On the pressure at which Au (fcc) attains a set mean nearest-neighbour distance

The search concerns Au (fcc): which pressure gives a mean nearest-neighbour distance of 2.915 Å, within 0.004 Å? It is carried out with EAM in LAMMPS. Only the settings 0, 4, 8, 12 and 16 GPa can be used for runs.

At 0 GPa, the first result is 2.937 Å. The value so far is too high. Since pressure usually brings the atoms closer together, 4 GPa was run next. It gave 2.912 Å. This is within the tolerance of the target, and the search ends.